Searching among films with (110) faces for a given work function

To find which of 8 films with (110) faces has a work function of 5.170 eV within 0.030 eV, candidates are calculated one at a time with PBE in VASP. For each candidate, the mean nearest-neighbour distance is already known from earlier calculations:

```
candidate        crystal structure                     film  mean nearest-neighbour distance (Å)
Ni2SiGe(110)                  Pmm2                   11.4 Å                                2.354
CuSe2(110)                    Pnnm                    7.9 Å                                2.399
Ni5Pt(110)                    Pmmm                    6.3 Å                                2.483
Fe3Ru2(110)                      –  10 Å, Ru at the surface                                2.450
Al4CuPt(110)                  Cmme                    4.5 Å                                2.552
Fe2Ni3(110)                 I4/mmm                    7.1 Å                                2.464
ZnCuSn(110)                   Fmmm                    9.1 Å                                2.586
Al2InTlCu2(110)                  –   9 Å, Tl at the surface                                2.613
```

Earlier results for films with (110) faces show that those with a larger mean nearest-neighbour distance mostly have a smaller work function. This guides the choice of the next candidate. First, Ni5Pt(110) is calculated. Its work function is 5.116 eV. To bring the value up, a crystal with a smaller mean nearest-neighbour distance is chosen: Fe3Ru2(110), at 2.450 Å. It gives 5.162 eV. With this result the target is met, and the search among the crystals is complete.